Locating a chosen density within crystals that contain nitrogen

The aim of this search is a density of 9.587 g/cm³ within 0.300 g/cm³ among 10 crystals that contain nitrogen. The density of each candidate was calculated individually with PET-OMat-S in UPET 0.3.1. I used the already known mean atomic masses of the candidates, collected in the following table.

```
candidate	mean atomic mass (u)
GaW3N (Pm-3m)	127
Sc3InN4 (R-3m)	38
TaNb3N4 (Pmm2)	64
Al3BN4 (P6_3mc)	18
Li3N (P6_3/mmc)	9
Y2Sc3AlN6 (Pmmm)	35
YGaIn2N4 (Cm)	56
Ga2AsN (Pmn2_1)	57
Cu2NF (P-4m2)	40
V2N3 (P-3m1)	29
```

To choose among the candidates, I relied on earlier results for crystals that contain nitrogen: in these, the density is mostly higher where the mean atomic mass is higher.

The first candidate is Y2Sc3AlN6, whose density comes out as 4.775 g/cm³. Because this is too low, I picked Ga2AsN next, with a higher mean atomic mass (57 u). The calculation yields 5.616 g/cm³. Since the result falls short of the target, the next candidate has a higher mean atomic mass. I took TaNb3N4 (64 u) and obtained 9.668 g/cm³. This crystal is therefore the one I was looking for.